# Target density of C5F4 (P2_1/c) and the corresponding pressure

This memo sets out a search for the pressure giving C5F4 (P2_1/c) a density of 2.145 g/cm³ within 0.010 g/cm³, using HSE06+D3(BJ) calculations in the unnamed plane-wave code. Only the settings 0, 0.5, 1 and 1.5 GPa are available for calculation.

The first run, at 0 GPa, gives 1.963 g/cm³. Because pressure raises the density, a value that is too low points towards 0.5 GPa. That setting is run next and yields 2.071 g/cm³. A straight line through the last two runs reaches the target at about 0.84 GPa. The nearest available setting is 1 GPa, which gives 2.149 g/cm³. This meets the target of 2.145 g/cm³ within tolerance. The search is complete after three runs.